Which of 12 crystals that contain tin has a volume per atom of 25.32 Å³, within 0.70 Å³? To answer this, candidates are calculated one after another using PBE in GPAW 26.7.0.

The mean atomic mass is already known for every candidate and is listed below.

| candidate | mean atomic mass (u) |
|---|---|
| Fe3SnC (Pm-3m) | 59.65 |
| Sn4SbAs3 (Pm-3m) | 102.67 |
| Mg2SnO4 (spinel) | 33.05 |
| Sn3TeSeS (Imm2) | 99.13 |
| Sn3Sb2As (Immm) | 112.43 |
| ZnSnTeC (I2_12_12_1) | 80.93 |
| SnAs2S4 (Pnma) | 56.68 |
| GeSnPb4 (P4/mmm) | 170.02 |
| PbSnS2 (P4/mmm) | 97.51 |
| ZnSnBiP (Pmm2) | 106.01 |
| V4GeSn3H4 (P-6m2) | 53.05 |
| MoSnPbO6 (P312) | 57.54 |

In earlier work on crystals that contain tin, those with a higher mean atomic mass were mostly found to have a larger volume per atom. Candidates are picked with this in mind.

The first candidate is ZnSnBiP, whose volume per atom comes out at 29.11 Å³.

Since the result is above the target, PbSnS2 is chosen next for its lower mean atomic mass of 97.51 u. Its result is 25.98 Å³.

The result is within tolerance of the target, which identifies this as the crystal sought.